### Matching a wanted minimum direct gap within crystals that contain potassium

The goal is a crystal with a minimum direct gap of 1.431 eV. A deviation of up to 0.100 eV is accepted. There are 11 crystals that contain potassium to choose from. We calculate them one by one with r2SCAN in VASP. A separate relaxation with PBE gave the crystal structures used here.

Each candidate is listed below with its known mean atomic mass.

```
candidate  structure  mean atomic mass (u)
K2HCl           R-3m                    29
K6IBrO2       P4/mmm                    47
K5AuSb2         R-3m                    79
KScHf2O6        Pmm2                    54
KNaSe           Pnma                    47
KLaZr2O6       Fm-3m                    46
KNaNb2O6          R3                    34
KLiHfN2        P-4m2                    51
KLaZr2O6        Pmm2                    46
KPb2IO6        Fm-3m                    68
RbKSn2I6      P4/mmm                   112
```

The choice follows a trend seen in earlier results for crystals that contain potassium. Those with a higher mean atomic mass mostly have a smaller minimum direct gap.

The first candidate is KLaZr2O6 (Fm-3m). Its minimum direct gap comes out at 3.040 eV. Since the result is too high, K5AuSb2 comes next. Its mean atomic mass of 79 u is higher. The calculation gives 1.402 eV. This is the crystal that was sought.